# The uniaxial strain along z at which LiCl (rock salt) attains a specified pressure

At which uniaxial strain along z does the pressure of LiCl (rock salt) reach −0.8 GPa, within 0.1 GPa? This is determined here through PBEsol calculations in the unnamed code. Only the settings -2.5, -1.5, -1, -0.5, +0.5, +1, +1.5, +2 and +2.5 % are accessible to the calculations.

The search begins at −0.5 %, which gives 0.2 GPa. At this stage the result is too high. It is known that stretching a crystal lowers the pressure in it. The search therefore moves to +0.5 %, where the value is −0.2 GPa. From the last two runs, a linear estimate puts the target at approximately +2.00 %. The nearest setting that can be used is +2 %, which gives −0.6 GPa. The straight line through the previous two results meets the target at about +2.75 %. Taking the nearest available setting, +2.5 %, the value obtained is −0.8 GPa. The target is thereby reached within the tolerance, which ends the search after a total of four runs.